# Finding the pressure that gives Cd4TeSeS2 (Pm) a wanted lattice parameter b

Question: what pressure gives Cd4TeSeS2 (Pm) a lattice parameter b of 4.2583 Å, within 0.0030 Å? Runs at several settings with PET-OMAD-S in UPET answer it. The available settings are 0, 0.5, 1, 1.5 and 2 GPa. Runs at other values are not possible.

Starting at 0 GPa, the value comes out as 4.2721 Å. So far the result is too high. From physics we know that pressure usually shortens the lattice parameters. Following that, the next run is at 0.5 GPa, which gives 4.2581 Å. With this, the target 4.2583 Å is met within the tolerance. The search is complete. For exactly 4.2583 Å, interpolation between the runs suggests a setting of about 0.493 GPa.